Using PBE in ABINIT, candidates from 11 crystals of space group P4mm are calculated one after another until one has an effective electron mass of 0.586 mₑ, within 0.010 mₑ.

Earlier calculations give the following minimum direct gap for the candidates.

```json
[
  {"candidate": "ZrTiGe2O6", "minimum direct gap (eV)": 2.869},
  {"candidate": "NaHf2BiO6", "minimum direct gap (eV)": 2.790},
  {"candidate": "YSc2InN4", "minimum direct gap (eV)": 0.453},
  {"candidate": "MgHfO3", "minimum direct gap (eV)": 2.420},
  {"candidate": "K2TaNbO6", "minimum direct gap (eV)": 2.412},
  {"candidate": "Ba2SrTi3O9", "minimum direct gap (eV)": 2.434},
  {"candidate": "NaSn2BiO6", "minimum direct gap (eV)": 1.630},
  {"candidate": "CsRbICl", "minimum direct gap (eV)": 4.060},
  {"candidate": "Sr2ZrHfO6", "minimum direct gap (eV)": 3.771},
  {"candidate": "Li2TaNbO6", "minimum direct gap (eV)": 2.675},
  {"candidate": "SrHfO3", "minimum direct gap (eV)": 4.102}
]
```

Earlier results for crystals of space group P4mm show that those with a larger minimum direct gap mostly have a larger effective electron mass. This guides the choice here.

The first candidate is ZrTiGe2O6. Its effective electron mass comes out at 0.450 mₑ. That is too low, so a crystal with a larger minimum direct gap is next: Sr2ZrHfO6, at 3.771 eV. It gives 0.592 mₑ. This crystal is the one looked for, found after two runs.